At which biaxial strain in the (100) plane does AgAu (P4/mmm) have a volume per atom of 16.832 Å³, within 0.010 Å³? To find out, we run PBEsol calculations in GPAW at several settings. Here the available settings are -0.5, 0, +0.5 and +1 %, and results exist for no others.

A first calculation at 0 % yields 16.920 Å³.

The result up to now is too high. It is known that stretching a crystal usually gives it more volume, so the setting should be changed in that sense, and we therefore try −0.5 %, obtaining 16.829 Å³.

Since this lies within the tolerance of the target value, we stop here, having made two runs in total.

Interpolating between the runs, we estimate that a value of exactly 16.832 Å³ would lie at about −0.484 %.